How the pressure can be chosen to give AlGaPN (R3m) a set mean nearest-neighbour distance

The question for AlGaPN (R3m) is this: at which pressure does its mean nearest-neighbour distance come to 2.071 Å, within 0.002 Å? Calculations with PET-OMat-S in UPET will tell us. The calculations, however, can be carried out only at 0, 2.5, 5 and 10 GPa, so any answer has to come from among these settings.

We begin at 0 GPa, where the calculation yields 2.083 Å. We know that pressure usually brings the atoms closer together. With the current value too high, this points us toward 5 GPa, and the run there gives 2.057 Å.

The straight line through the two most recent runs crosses the target at about 2.3 GPa. Taking the closest available setting, 2.5 GPa, we find 2.070 Å. The result therefore lies close enough to the target of 2.071 Å, and we stop after three runs.

It is helpful to see the whole sequence at once, so the table below gives each run described above in the order in which it was carried out.

| pressure (GPa) | mean nearest-neighbour distance (Å) |
|---|---|
| 0 | 2.083 |
| 5 | 2.057 |
| 2.5 | 2.070 |